**Which biaxial strain in the (0001) plane gives Si3N4 (P6_3/m) the mean nearest-neighbour distance we want?**

I want the mean nearest-neighbour distance of Si3N4 (P6_3/m) to come to 1.736 Å, within 0.001 Å, and I search for the biaxial strain in the (0001) plane that achieves this with PET-OMat-S+D3(BJ) calculations in UPET. You can choose among 0, +0.5, +1 and +1.5 %, since these are the settings at which runs can be done.

Starting at +1 %, I obtain 1.743 Å. The current result is too high. I use the fact that stretching a crystal usually moves its atoms apart to choose the side, and run +0.5 %. The result is 1.739 Å. Drawing a straight line through the last two results, I expect the target near +0.12 %. I run the closest available setting, 0 %, and get 1.734 Å. I have to stop without a setting that fits. 0 % and +0.5 % sit next to each other and bracket 1.736 Å, but each result is outside the tolerance. Of the two, 0 % comes closest at 1.734 Å. On a straight line between them, the target would be met at about +0.20 %.